# Biaxial strain in the (010) plane as a control on the density of Mg2Cd2SeS3 (Cmmm)

We ask at which biaxial strain in the (010) plane the density of Mg2Cd2SeS3 (Cmmm) reaches 4.94 g/cm³, within 0.01 g/cm³, and answer with PET-OMAD-S calculations in UPET 0.3.1. The answer has to come from a fixed set of settings, because runs are possible only at -2, -1, 0, +1 and +2 %.

We start with +2 % and obtain 4.68 g/cm³. The last value is too low, and stretching a crystal usually lowers its density. So we step to +1 %, where the calculation returns 4.74 g/cm³. A linear estimate from the last two runs points to about −2.3 %. We run at −2 %, the closest setting we have, and get 4.94 g/cm³. This result meets the target within the tolerance, and the search ends.